We have 14 crystals of space group R3m that contain phosphorus and want one with a volume per atom of 24.441 Å³, give or take 0.200 Å³. The volume per atom is obtained from r2SCAN calculations in VASP, for one candidate after another.

The table below gives the known mean atomic mass of each candidate.

| candidate | mean atomic mass (u) |
|---|---|
| In5AsP3N | 75.60 |
| Al3Ga2P5 | 37.53 |
| AlGa3InP5 | 50.58 |
| Al5As2P3 | 37.77 |
| In4Sb2PN | 93.47 |
| AlSbPN | 48.43 |
| Ga2SbP | 73.05 |
| B7Sb3P4 | 40.35 |
| Ga5SbAsP3 | 63.82 |
| Al4InP4N | 36.07 |
| SrPH | 39.87 |
| Al3Ga2As3P2 | 50.71 |
| In5SbP2N2 | 78.58 |
| Al5As4P | 46.56 |

Among crystals of space group R3m that contain phosphorus, a higher mean atomic mass has mostly gone together with a larger volume per atom in earlier results, and we use this to choose.

The first candidate is Al3Ga2As3P2, with a volume per atom of 21.826 Å³. To bring the value up, we pick Ga2SbP, whose mean atomic mass of 73.05 u is higher. This yields 24.413 Å³. With 24.413 Å³, Ga2SbP meets the target of 24.441 Å³, after two runs.